The question is which of 13 crystals of space group C222 has a maximum zone-centre phonon frequency without LO shift of 428.2 cm⁻¹, within 10.0 cm⁻¹. I calculate the maximum zone-centre phonon frequency without LO shift with PET-MAD-S 1.6 in UPET 0.3.1, one candidate at a time.

The mean atomic mass of each candidate is known in advance, as listed here.

```
candidate   mean atomic mass (u)
TiV2Si6                    35.36
HfNb3Si8                   56.82
Al8Cu2PtRu                 53.26
Ta2MoSi6                   69.60
CuPdSn8                   111.96
ZnGa8Pt                    81.82
Mg3Cu5                     48.83
NbW2Ge6                    99.60
AuPtSn8                   134.17
WMo2Si6                    60.47
Ta2NbGe6                   98.95
Be2CuH6                     9.74
AlGa5Sb6                   92.18
```

Earlier results for crystals of space group C222 show that those with a higher mean atomic mass mostly have a lower maximum zone-centre phonon frequency without LO shift. This relation guides the choice among the candidates. The first calculation, for Mg3Cu5, gives a maximum zone-centre phonon frequency without LO shift of 356.9 cm⁻¹. That is too low, so the next candidate should have a lower mean atomic mass. I chose TiV2Si6, whose mean atomic mass is 35.36 u. It gives 421.4 cm⁻¹. The result meets the target value 428.2 cm⁻¹, so this is the crystal I was looking for.